At which strain along [11-20] under uniaxial stress does the maximum zone-centre phonon frequency without LO shift of SiC (R-3m) reach 944.5 cm⁻¹, within 0.9 cm⁻¹? We answer this with AM05 calculations in SIESTA 5.4.2. Keep in mind that runs are possible only at -1.6, -0.8, 0, +0.8 and +1.6 %.

We begin with 0 %, which gives 939.7 cm⁻¹. The result falls short of the target. To see which way to go, we make a second run at -0.8 %, giving 944.2 cm⁻¹. With 944.2 cm⁻¹ at -0.8 %, we are within range of 944.5 cm⁻¹, and the search ends after two runs.